Calculations with GPAW at the PBE level are employed to determine the biaxial strain in the (001) plane at which the mean nearest-neighbour distance of Au (fcc) equals 2.910 Å within 0.002 Å. Only the settings 0, +1.5, +3 and +4.5 % are accessible to the calculations, which restricts the comparison to these points.

At +3 %, the initial calculation yields 2.923 Å.

Being too high, the value calls for a second run to find the direction, and at +4.5 % this yields 2.910 Å. Since this meets the target of 2.910 Å within the tolerance, the search ended here, having required two runs in all.